For ZrHfO4 (P-4m2) we search for the strain along [100] under uniaxial stress that gives a transverse strain of 0.656 % within 0.070 %. Each run is a PET-OMAD-S calculation in UPET 0.3.1. Runs are possible only at -2, -1, +1 and +2 %.

Starting point: −1 %, which gives 0.332 %. The current result is too low. It helps to recall that a crystal that is stretched in one direction usually shrinks across it. Following that, we moved to −2 %, with a result of 0.681 %. The result lies within the tolerance, and we stop the search at this point. The setting that would give exactly 0.656 % lies, by interpolation, near −1.93 %.